Adjusting the formation energy of Ba3PbO (Pm-3m) by varying the share of Ba replaced by Ca

The question here is which share of Ba replaced by Ca gives Ba3PbO (Pm-3m) a formation energy of -1.566 eV/atom, to within 0.010 eV/atom. Calculations with PBE, run in VASP, are used to answer it. Calculations are available only at the following settings: 0, 33.3, 66.7 and 100 %.

At 33.3 %, the starting point, the calculation gives -1.363 eV/atom. The value lies above the target, and a single point does not tell the direction, so we try 66.7 % next and obtain -1.400 eV/atom.

The value moved toward the target but did not reach it. Going further, to 100 %, gives -1.562 eV/atom. The result lies close enough to the target of -1.566 eV/atom, and the search stops after three runs.